I want the strain along [010] under uniaxial stress at which Bi3Se4Br (C2/m) has a band gap of 0.824 eV, to within 0.007 eV. The runs are PBEsol calculations in GPAW 26.7.0. I can only run the calculations at -1.6, -0.8, 0, +0.8 and +1.6 %.

Starting point: 0 %, giving 0.914 eV. That is too high, and one run does not tell me which way to move, so I try +1.6 % next. It gives 0.828 eV. Close enough to 0.824 eV. I stop the search after two runs.